Sought is the strain along [010] under uniaxial stress at which BaTiO3 (Amm2) has a minimum direct gap of 2.94 eV, within 0.01 eV. Calculations with LDA in PySCF are used. The crystal structures were relaxed with PBE before these calculations. Runs are restricted to 0, +1, +2 and +3 %, and no other settings can be used.

Starting at 0 %, the result is 2.82 eV.

With the end of the range already tried and found too low, the remaining settings all lay on one side. Of these, +2 % was chosen next. It gave 3.01 eV.

The linear estimate based on the last two runs is +1.3 %. Taking the nearest available setting, +1 %, yields 2.94 eV.

This result lies within the tolerance of the target value, so no further runs were made.